Controlling the formation energy of W3Si5Ge (Cm) with the share of W replaced by Mo

Using VASP with PBEsol, we search for the share of W replaced by Mo at which the formation energy of W3Si5Ge (Cm) equals -0.4224 eV/atom to within 0.0080 eV/atom. We are restricted here to a fixed set of settings, namely 0, 33.3, 66.7 and 100 %.

A first run at 66.7 % gives a value of -0.4795 eV/atom. The result falls short of the target, and we do not yet know which way to go. So we try 0 %, where the value is -0.3656 eV/atom. By a linear estimate through the last two runs, the target lies near 33 %. The run at 33.3 %, the nearest available setting, gives -0.4217 eV/atom. Since this falls within the tolerance, the search ends after three runs.

The following table gathers every run discussed so far, listed in the order in which they were performed.

```
share replaced (%),formation energy (eV/atom)
66.7,-0.4795
0,-0.3656
33.3,-0.4217
```